Which of 10 crystals of space group P-6m2 has a Debye temperature of 462.2 K, within 10.0 K? Calculations with PET-OMat-S in UPET, one candidate at a time, can find out.

Each candidate's volume per atom has been calculated before, and the values are listed below.

| candidate | volume per atom (Å³) |
|---|---|
| Ta6AlSiC4 | 13.181 |
| Co3Cu5Ru2 | 12.021 |
| TiTa2Nb2N5 | 10.801 |
| ZnNi4Pb | 13.489 |
| Li6CS | 12.293 |
| Ta7NbN8 | 10.771 |
| Co3Pd | 12.145 |
| MnIn2FeO6 | 12.235 |
| ZnCo6P4 | 11.269 |
| TaNb2VN4 | 10.490 |

Previous results offer a hint for crystals of space group P-6m2: where the volume per atom is larger, the Debye temperature is mostly lower.

Starting with Ta7NbN8, the calculation gives 533.0 K. Too high, then. Next is TiTa2Nb2N5, whose volume per atom of 10.801 Å³ is larger, and it yields 668.9 K. The rule of thumb fails for TiTa2Nb2N5, whose result moves away from the target. Something besides volume per atom matters, so more candidates follow. Since the value is above the target, MnIn2FeO6 follows, its volume per atom of 12.235 Å³ being larger. It returns 467.2 K. That matches the target of 462.2 K, so this crystal is the one sought.